**Matching a target mean nearest-neighbour distance among crystals that contain bismuth**

Among 13 crystals that contain bismuth, a crystal with a mean nearest-neighbour distance of 2.52 Å, within 0.04 Å, was sought. Candidates were calculated one after another with r2SCAN in VASP.

For all candidates, the mean atomic mass had been known in advance:

| candidate | structure | mean atomic mass (u) |
|---|---|---|
| TiCoBi | half-Heusler | 105.3 |
| LiBi | R-3m | 108.0 |
| InBiSe2 | R-3m | 120.4 |
| BiSb6As | R3m | 126.8 |
| Al3BiAs2 | Imm2 | 73.3 |
| BiSb3 | R-3m | 143.6 |
| La4BiSbO4 | P4/nmm | 95.0 |
| Ba2SrCaAg4Bi4 | C2/m | 139.1 |
| Nb2BiSbO10 | Pm | 48.3 |
| InCu3AuBi | P-6m2 | 118.6 |
| MgBi2O6 | P4_2/mnm | 59.8 |
| Cu3Au3Sn5Bi | P3m1 | 132.0 |
| La2ScBiO6 | Fm-3m | 62.8 |

The choice of candidates followed earlier results for crystals that contain bismuth, in which a higher mean atomic mass mostly came with a larger mean nearest-neighbour distance.

The first candidate was La4BiSbO4, with a mean nearest-neighbour distance of 2.63 Å. The value lay above the target. Al3BiAs2, with a lower mean atomic mass of 73.3 u, was calculated next and gave 2.50 Å. This crystal was the one sought, and no further candidates were examined.